Question: which of 8 crystals that contain silicon has a maximum zone-centre phonon frequency without LO shift of 625.81 cm⁻¹, within 10.00 cm⁻¹? We calculate the maximum zone-centre phonon frequency without LO shift with LDA in CP2K 2026.2, one candidate at a time. Here is the mean nearest-neighbour distance of each candidate, known from earlier calculations:

```
candidate   structure  mean nearest-neighbour distance (Å)
Cd3SiTe          Pmmm                               2.7612
TiSiS2           Pmm2                               2.4251
Zn2SiGeSe6         R3                               2.3873
SiH             P-3m1                               1.4935
Si5Sn           I-4m2                               2.3824
SiS2           P3_121                               2.1298
SiGeS4          P-4m2                               2.1778
SiGe9             R3m                               2.4043
```

Earlier results on crystals that contain silicon link the two properties. Where the mean nearest-neighbour distance is larger, the maximum zone-centre phonon frequency without LO shift is mostly lower, and this guides which candidate to try.

The first run, for TiSiS2, gives 334.92 cm⁻¹.

Too low. So next a crystal with a smaller mean nearest-neighbour distance: SiGeS4, whose mean nearest-neighbour distance is 2.1778 Å. It gives 631.71 cm⁻¹.

That matches the target of 625.81 cm⁻¹, so this crystal is the one, found after two runs.